At which biaxial strain in the (0001) plane does the mean nearest-neighbour distance of Te (P3_121) come to 2.960 Å, within 0.001 Å? PBEsol+D3 calculations in SIESTA were used to find out. The calculations could be set up at -3, -1.5, 0, +1.5 and +3 % and at no other settings.

A first calculation at 0 % returned 2.968 Å. This was too high. With only one run, the direction was not yet known, so a second run was made at +1.5 %. It gave 2.960 Å. The run at +1.5 % gave 2.960 Å, which met the target of 2.960 Å. In total, two runs were needed.